**Searching films that contain copper for a chosen work function**

We have 15 films that contain copper and want one with a work function of 3.475 eV, give or take 0.080 eV. Each candidate gets its own LDA calculation in CP2K 2026.2.

Earlier work has calculated the mean nearest-neighbour distance for all candidates. The table lists them.

| candidate | crystal structure | film | mean nearest-neighbour distance (Å) |
|---|---|---|---|
| LaAl3Cu(100) | – | 8 Å, Cu at the surface | 2.580 |
| Ti5Cu2Si3(010) | – | 9 Å, Cu at the surface | 2.428 |
| Cu3SO2(101) | – | 8 Å, S at the surface | 1.934 |
| Al4Cu(110) | I4/mmm | 6.0 Å | 2.628 |
| YCu(110) | – | 7 Å, Y at the surface | 2.826 |
| Ni3CuSn2(001) | – | 13 Å, Sn at the surface | 2.460 |
| TiCu2(001) | Cmcm | 10.9 Å | 2.519 |
| AlCu(11-20) | R-3m | 5.5 Å | 2.445 |
| La2Al6CoCu(100) | – | 8 Å, Co at the surface | 2.527 |
| NiCuSb2(10-10) | P-3m1 | 3.5 Å | 2.510 |
| Cu2Sn3(0001) | P6_3/mmc | 6.3 Å | 2.623 |
| CuAg2Sn(100) | Pmn2_1 | 9.2 Å | 2.745 |
| Cu2GeSe3(010) | Imm2 | 11.7 Å | 2.321 |
| La3Cu4Hg2(11-20) | – | 8 Å, Cu at the surface | 2.708 |
| MgZnCuO3(001) | – | 9 Å, Cu at the surface | 2.014 |

Earlier results for films that contain copper show that those with a larger mean nearest-neighbour distance mostly have a smaller work function. This trend guides the choice of candidates.

LaAl3Cu(100) goes first, with a work function of 4.102 eV.

Since the value lies above the target, we choose YCu(110) for its larger mean nearest-neighbour distance, 2.826 Å. Its result is 3.442 eV.

The result for YCu(110), 3.442 eV, meets the target, and the search ends after two runs.